## Selecting one of the point defects in crystals that contain gallium by its substitution energy

The search covers 10 point defects in crystals that contain gallium. The goal is a substitution energy of 0.90 eV, within 0.05 eV. Each candidate is calculated in turn with PBE+D3(BJ) in CP2K. Earlier calculations give the change in volume per atom for each candidate. They are listed below.

```
candidate    crystal structure                      defect  change in volume (%)
GaAlAs2                  P-4m2  In-doped, cell of 32 atoms                   1.4
AlGaInP3                  P3m1  Cd-doped, cell of 36 atoms                   0.9
K3GaO3                    C2/m  Ba-doped, cell of 28 atoms                   3.6
Al2Ga2PN3                 P3m1   S-doped, cell of 32 atoms                   0.1
Ga3Sb2As                  Imm2  Zn-doped, cell of 30 atoms                  -0.6
GaIn2AsP2                 P3m1  Zn-doped, cell of 24 atoms                  -0.4
Al2GaSb3                  P3m1  Si-doped, cell of 24 atoms                  -2.3
Ga4BiSb3                 P-4m2  Si-doped, cell of 32 atoms                   0.3
Ga3SbAs2                 I-4m2  In-doped, cell of 30 atoms                   1.4
Ga3In3As4P2               C222   C-doped, cell of 24 atoms                  -3.8
```

Earlier results for point defects in crystals that contain gallium show that a larger change in volume per atom mostly goes with a lower substitution energy. This guides the choice among the candidates.

The search starts with In-doped Ga3SbAs2, whose substitution energy is 0.25 eV.

That is too low. The next candidate has a smaller change in volume per atom. It is S-doped Al2Ga2PN3, at 0.1 %, and it gives -0.44 eV.

The result for S-doped Al2Ga2PN3 moved away from the target, against the rule of thumb. So the change in volume per atom is not all that counts. The search goes on. Since the result lies below the target, we turn to a crystal with a smaller change in volume per atom, namely Si-doped Al2GaSb3 at -2.3 %. It gives 0.88 eV.

This is the crystal sought. The search took three runs.